A worked example: pressure and the mean nearest-neighbour distance of BeTe (NiAs type)

For BeTe (NiAs type), we look for the pressure that gives a mean nearest-neighbour distance of 2.58 Å (within 0.01 Å). Calculations with HSE06 in VASP 6.6.1 will tell us. We can only run the calculation at a fixed set of settings. These are 0, 5, 10 and 20 GPa.

Our starting point is 0 GPa. There the value is 2.67 Å. So far the value is too high. Since pressure usually brings the atoms closer together, the search moves to 5 GPa. That run gives 2.62 Å. From a straight line through the last two results, we expect the target near 9.0 GPa. The nearest setting on offer is 10 GPa. There we get 2.57 Å. That is within the tolerance, so the search ends.